Calculations with HSE06@PBE, performed in GPAW, are used to locate the biaxial strain in the (0001) plane at which NaInS2 (R-3m) has a minimum direct gap of 2.865 eV, within 0.007 eV. The atomic positions and cell shapes come from a prior relaxation at the PBEsol level. Calculations are available only at the following settings: 0, +1, +2 and +3 %.

The first run, at +2 %, gives 2.974 eV. Because the value is above the target and its trend is not yet known, the next run is placed at +3 %. It gives 2.863 eV. The value is acceptably close to 2.865 eV, and no further runs are required.